**Pressure required for a given shortest interatomic distance of ZrS2 (fluorite)**

This search looks for the pressure that gives ZrS2 (fluorite) a shortest interatomic distance of 2.53 Å, allowing 0.02 Å. All runs are done in the unnamed code with PBEsol. The available settings are restricted to -2, -1, 0, 3, 7, 15, 30, 50, 75 and 100 GPa.

Run 1 is made at 0 GPa. Result: 2.68 Å.

3 GPa is chosen next because the value so far is too high and pressure usually brings the atoms closer together. It gives 2.66 Å.

The last step moved the value in the right direction but not far enough. The next run goes further, to 7 GPa, and gives 2.63 Å.

A straight line through the last two runs reaches the target at about 20.3 GPa. The nearest available setting is 15 GPa, which gives 2.58 Å.

A straight line through the two latest results gives about 23.0 GPa. The nearest setting that can be used is 30 GPa. It gives 2.52 Å.

The result matches 2.53 Å within the tolerance. The search ends here.